### Picking out one of the crystals of space group Pnma with a given mean nearest-neighbour distance

Among 12 crystals of space group Pnma, which one has a mean nearest-neighbour distance of 2.3354 Å, within 0.0300 Å? We calculate the mean nearest-neighbour distance one candidate at a time with HSE06 in the unnamed plane-wave code.

The table below gives the mean atomic mass, which we already have for each candidate.

```
candidate,mean atomic mass (u)
TiSi,38.0
BaSi2,64.5
PtSi,111.6
CsSnCl3,71.6
PdGe,89.5
IrGe,132.4
NiGe,65.7
MoAs,85.4
HfO2,70.2
Li2O,10.0
Sc2O3,27.6
CaPb2,151.5
```

Among earlier results for crystals of space group Pnma, those with a higher mean atomic mass mostly have a larger mean nearest-neighbour distance, so that is what guides the choice here.

The first calculation is for IrGe, and the result is 2.4742 Å. We're above the target, so we pick PtSi, whose mean atomic mass of 111.6 u is lower. That gives 2.4107 Å. Following a straight line through the last two results lands at a mean atomic mass near 86.9 u. MoAs, at 85.4 u, is the nearest remaining match, and it gives 2.5292 Å. The rule of thumb let us down with MoAs, whose result moved away from the target. The mean atomic mass is only part of the picture, and we continue. We're above the target, so we pick NiGe, whose mean atomic mass of 65.7 u is lower. That gives 2.3248 Å. That settles it: this crystal is the one we were looking for.